# Searching among point defects in crystals that contain lithium for a chosen defect formation energy

We seek a crystal with a defect formation energy of 1.870 eV, within 0.100 eV, among 10 point defects in crystals that contain lithium. Each candidate is calculated in turn with PBE, using VASP. The table below lists the outward shift of the neighbours for each candidate. These values come from earlier calculations.

| candidate | crystal structure | defect | mean outward shift of neighbours (Å) |
|---|---|---|---|
| NaLiPt4 | F-43m | Pt-on-Li antisite, cell of 24 atoms | -0.02 |
| LiAlAg2 | Heusler | Al vacancy, cell of 31 atoms | -0.04 |
| LiNbSO | Pmm2 | S vacancy, cell of 31 atoms | -0.35 |
| LiMgH3 | R3c | Li-on-Mg antisite, cell of 70 atoms | 0.01 |
| LiPSe2 | Cc | P vacancy, +2.4% biaxial strain in the (100) plane, cell of 31 atoms | -0.42 |
| LiCu2P2 | I4/mmm | Cu-on-P antisite, cell of 25 atoms | 0.09 |
| Li2AlPd | F-43m | Li-on-Pd antisite, cell of 32 atoms | 0.06 |
| Li2BrCl | R-3m | Cl-on-Br antisite, cell of 28 atoms | -0.11 |
| LiMgSb | half-Heusler | Li vacancy, cell of 47 atoms | -0.25 |
| Li2NbBiO6 | R3 | Bi-on-Nb antisite, cell of 40 atoms | 0.13 |

For point defects in crystals that contain lithium, those with a larger outward shift of the neighbours have mostly shown a higher defect formation energy in earlier results. The choice of the next candidate follows this pattern. First, the P vacancy in LiPSe2 is examined. Its defect formation energy is 0.983 eV. This result is too low. A crystal with a larger outward shift of the neighbours is taken next. This is the S vacancy in LiNbSO, with an outward shift of the neighbours of -0.35 Å, and it gives 1.930 eV. It meets the target of 1.870 eV within the tolerance. The search ends after two runs.